This study identifies, by calculation, the biaxial strain in the (001) plane required for the maximum zone-centre phonon frequency without LO shift of La2TeO2 (I4/mmm) to equal 401 cm⁻¹ within 2 cm⁻¹. All runs use PBEsol as implemented in VASP 6.6.1. The settings considered here are limited to 0, +1.5, +3 and +4.5 %.

An initial run at 0 % yields 420 cm⁻¹. The starting setting lay at the end of the available range and produced a value that was too high. Only settings on one side are thus admissible, and +1.5 %, tested next, gives 401 cm⁻¹. The result agrees with 401 cm⁻¹ to within the tolerance, so the search ends here, after two runs in total.